To find the pressure at which HC4NCl (P-1) has a minimum direct gap of 1.432 eV (within 0.010 eV), calculations were run with SG4 using VASP. Before these calculations, all structures were relaxed with a different method, HSE06+D3. Calculations exist at 0, 2, 4 and 6 GPa. Settings in between were not run.

At 6 GPa, the first calculation gives 1.403 eV. The first run used a setting at one end of the available range, and its value came out too low. Only settings on one side of it remain, so the next run uses 2 GPa. It gives 1.547 eV. Since the results at 2 GPa and 6 GPa lie on either side of the target, a run is made at 4 GPa in between. The result is 1.474 eV. Between the neighbouring settings 4 GPa and 6 GPa, the result passes through the target of 1.432 eV. Neither of the two results is within the tolerance, however, so no setting is accepted. The closest result comes from 6 GPa and is 1.403 eV. A linear estimate places the target at about 5.2 GPa.